Worked example: which biaxial strain in the (001) plane yields the wanted volume per atom for Mn2CoNiP2 (Pmn2_1)

We want the biaxial strain in the (001) plane at which Mn2CoNiP2 (Pmn2_1) has a volume per atom of 11.48 Å³. A deviation of up to 0.05 Å³ is acceptable. The calculations use MACE-MPA-0 in MACE 0.3.16. Runs are possible only at the settings 0, +1.5, +3 and +4.5 %.

A first calculation at 0 % yields 11.33 Å³.

Physics helps here: stretching a crystal usually gives it more volume. The current value is too low. So we move to +3 %. Its result is 11.83 Å³.

We draw a straight line through the last two results. It meets the target near +0.9 %. We run at +1.5 %, the closest setting, and get 11.58 Å³.

The results for 0 % and +1.5 % lie on either side of 11.48 Å³. These two settings are neighbours. Neither is within the tolerance. We therefore keep +1.5 %, whose result is 11.58 Å³. The target would be reached at about +0.9 % on a straight line between them.

Here are all the runs in a single table. The rows follow the sequence of the work.

| strain (%) | volume per atom (Å³) |
|---|---|
| 0 | 11.33 |
| 3 | 11.83 |
| 1.5 | 11.58 |